# Which of the crystals of space group P6_3/mmc has the wanted density

Here the candidates are 10 crystals of space group P6_3/mmc, and the target is a density of 11.3 g/cm³ within 0.3 g/cm³. We compute it with PET-OMat-S in UPET 0.3.1 for one crystal at a time.

The following table gives the known mean atomic mass of each candidate.

```
candidate  mean atomic mass (u)
Co3Ir                        92
AlP                          29
TiMn2                        53
CsPdCl3                      69
NdAl3NiPd                    65
TiAlPt                       90
ScInO3                       42
Ag                          108
Pd                          106
RbMnBr3                      76
```

Previous results for crystals of space group P6_3/mmc indicate that the density is mostly higher when the mean atomic mass is higher. That helps us choose among the candidates. We start with TiMn2 and obtain 6.9 g/cm³. As the value falls short of the target, the next candidate is chosen with a higher mean atomic mass. This is TiAlPt (90 u), which yields 9.7 g/cm³. The result is below target, so Pd, with a higher mean atomic mass of 106 u, is next. It gives 11.5 g/cm³. That makes it the crystal we set out to find.